Target: a mean nearest-neighbour distance of 2.367 Å for Si5Sn (P2_1/m), tolerance 0.001 Å. Variable: biaxial strain in the (001) plane. Calculations: r2SCAN+rVV10 in VASP 6.6.1. Only the settings -2, -1, 0, +1 and +2 % can be run.

The first run, at -1 %, gives 2.373 Å.

Value so far: too high. Known behaviour: stretching a crystal usually moves its atoms apart. Next setting: -2 %, result 2.367 Å.

The target of 2.367 Å is met within tolerance, and the search stops here.